# Density of crystals of three elements and selection of a candidate

For 13 crystals of three elements, the task is to find one whose density equals 7.3 g/cm³ within 0.2 g/cm³, by calculating the density of single candidates in VASP with LDA.

The table below lists the candidates together with their mean atomic mass, which is available beforehand.

```
candidate  structure  mean atomic mass (u)
SiGeO4        I4_1md                  27.5
TiSi3O8           P3                  21.7
CoNi3Sn8      P4/mmm                  98.7
SrRuO3          Cmcm                  47.3
CaHf2O5         Cmcm                  59.6
Ru2AsTe         Pmm2                 101.2
Ni2SiGe       Pmc2_1                  54.5
Li2AgSn      Heusler                  60.1
MgPbSe2         P3m1                  97.4
ZnGeP2         I-42d                  50.0
TaVSe5          Pmma                  89.5
SrMn2As2       P-3m1                  69.5
PtWS4          P-6m2                  84.5
```

For crystals of three elements, earlier results indicate that the density is mostly higher where the mean atomic mass is higher. The candidates are chosen on this basis.

1. Starting with SiGeO4, a value of 5.4 g/cm³ was obtained.
2. As the last result is too low, Ni2SiGe, with a higher mean atomic mass (54.5 u), was calculated next and gave 7.4 g/cm³.

This is within the tolerance of the target, so this crystal is the one sought, and the search was ended after two runs.